### Which of the crystals of space group Cm has the Young's modulus we want

Here we have 12 crystals of space group Cm, and we want the one whose Young's modulus is 57.2 GPa, give or take 5.0 GPa. The Young's modulus of each candidate gets calculated with MACE-MPA-0+D3(BJ) in MACE, one after the other. So we start from what earlier calculations give for the volume per atom of each candidate:

| candidate | volume per atom (Å³) |
|---|---|
| MgZnCd2Te4 | 33.0 |
| ZrHf5N6O3 | 11.8 |
| Sn4Se3S5 | 23.4 |
| Sc2TaNbO8 | 13.9 |
| HfGeN2O | 15.4 |
| MgZnCdO3 | 13.3 |
| ZnCd3TeSe2S | 27.7 |
| Al6GaP7 | 20.2 |
| Sc2SiGeO7 | 12.1 |
| Al3InO6 | 10.9 |
| W3Se5S | 20.0 |
| ZrTiPb2O6 | 14.0 |

Here is what guides the choice: among crystals of space group Cm, a larger volume per atom mostly goes with a lower Young's modulus, going by earlier results.

The search opens with HfGeN2O, with a Young's modulus of 111.4 GPa. The result exceeds the target, and the search turns to a larger volume per atom. The choice is Sn4Se3S5, at 23.4 Å³, which yields 56.3 GPa. So this is the crystal we were looking for.